The aim is to find a crystal among 12 crystals that contain tungsten whose Debye temperature is 499.6 K, accurate to 10.0 K. Candidates are run one at a time with PET-OMat-S in UPET. Below, each candidate is listed with its known mean atomic mass.

| candidate | structure | mean atomic mass (u) |
|---|---|---|
| CrW3CN3 | P3m1 | 82 |
| ZrHf2W3N6 | P-6 | 90 |
| CrWPN | P3m1 | 70 |
| WMoSi2Ge2 | Cm | 80 |
| WMoO6 | P4/mmm | 47 |
| ZrWN2 | Pmm2 | 76 |
| TaRe2WP4 | Amm2 | 108 |
| RhW | P4/mmm | 143 |
| CoWPb2O6 | Fm-3m | 75 |
| V5W2N7 | P-6m2 | 51 |
| Zr2WMo3N6 | P3m1 | 62 |
| Zr2HfNbW4Si8 | Pm | 88 |

Previous results for crystals that contain tungsten point to a trend: a higher mean atomic mass mostly comes with a lower Debye temperature. The search follows this trend.

The search begins with CrW3CN3, giving 546.6 K. Since the value is too high, a crystal with a higher mean atomic mass comes next. That is ZrHf2W3N6, at 90 u, and it yields 493.3 K. That matches the target of 499.6 K, and the search stops after two runs.